The aim is to find the pressure that brings the density of Cs2IF (R-3m) to 4.5 g/cm³, to within 0.1 g/cm³. Each run is a calculation with PBE in CP2K 2026.2. Calculations are available only at 0, 1.5, 3, 4.5 and 6 GPa.

A first run at 0 GPa yields 4.0 g/cm³. So far the value is too low. It is known that pressure raises the density, and this points to 1.5 GPa as the next setting. The calculation there gives 4.4 g/cm³. Since the value is now within the tolerance, no further runs are needed. The search took two runs in all.